Goal: find the strain along [001] under uniaxial stress at which the density of ZrCo2Si2 (I4/mmm) is 6.44 g/cm³, give or take 0.01 g/cm³. The calculations are done with PBE in CP2K. Runs can only be done at the following settings: -1.5, 0, +1.5 and +3 %.

Our first run is at 0 %, with a result of 6.53 g/cm³.

We know that stretching a crystal usually lowers its density. With the current value too high, that points toward +3 %, which comes out at 6.43 g/cm³. The target of 6.44 g/cm³ is met within the tolerance, and the search ends here.